The question is this. Which of 14 crystals of space group Pm that contain tin has a lattice parameter b of 4.21 Å, within 0.02 Å? The lattice parameter b is calculated for one candidate at a time, with GFN1-xTB in tblite 0.8.0. The mean atomic mass requires no new calculation. The table shows it for every candidate.

```
candidate    mean atomic mass (u)
SiGeSn2                      84.5
Si5Sn                        43.2
Si16Ge2SnPb                  46.0
SiSn                         73.4
SiGe3Sn4                     90.1
SiGe4Sn2Pb                   95.4
Si2Ge11Sn3                   75.7
Si3Ge3Sn2                    67.4
Si5Sn7                       80.9
TiSi8SnC10                   25.6
Si10GeSn4C                   52.5
Si5Ge6Sn                     57.9
Si5Sn2C                      48.7
Si6GeSn                      45.0
```

Earlier results suggest a rule that holds for crystals of space group Pm that contain tin. Where the mean atomic mass is higher, the lattice parameter b is mostly larger as well. We follow this rule in choosing candidates.

The search starts with Si5Sn2C, which gives 3.73 Å.

Too low. We move to a higher mean atomic mass and select Si5Sn7, with 80.9 u. There the value is 4.21 Å.

This crystal meets the requirement, and the search ends.